Using GPAW with WC, the workflow calculates the band gap of 13 crystals that contain lithium one by one until it finds a value of 0.8 eV, within 0.2 eV. A prior relaxation with PBEsol provided the crystal structures on which these calculations are based. The table below gives the mean atomic mass of each candidate, which is available before the search begins.

\begin{tabular}{lr}
\hline
candidate & mean atomic mass (u) \\
\hline
LiTaO3 (R-3c) & 47.18 \\
Li3AgPCl (R3m) & 32.52 \\
LiSbSeS (Cc) & 59.93 \\
Li4ZrO4 (Cmcm) & 20.33 \\
LiGaO2 (Pna2\_1) & 27.17 \\
LiNiO2 (R-3m) & 24.41 \\
LiVO3 (C2/c) & 21.18 \\
Li8ZrO6 (R-3) & 16.18 \\
NaLiV2O6 (C2/c) & 22.78 \\
LiGaSb (P6\_3/mmc) & 66.14 \\
LiInSn2O6 (Pmm2) & 45.52 \\
LiGaGe (P6\_3mc) & 49.76 \\
LiCuBrCl (P3m1) & 46.46 \\
\hline
\end{tabular}

Among crystals that contain lithium, earlier results show that those with a higher mean atomic mass mostly have a smaller band gap. This guides the choice of the next candidate.

The search starts with Li4ZrO4, and the calculation gives 4.4 eV. This is too high, so the next candidate should have a higher mean atomic mass. The choice is LiGaGe, whose mean atomic mass is 49.76 u, and it gives 0.0 eV. A straight line through the last two results puts the target at a mean atomic mass of about 44.41 u. Of the remaining candidates, LiInSn2O6 comes closest with 45.52 u, and it gives 0.9 eV. Since the result lies within the tolerance around the target of 0.8 eV, this crystal is the one sought, and the search is complete.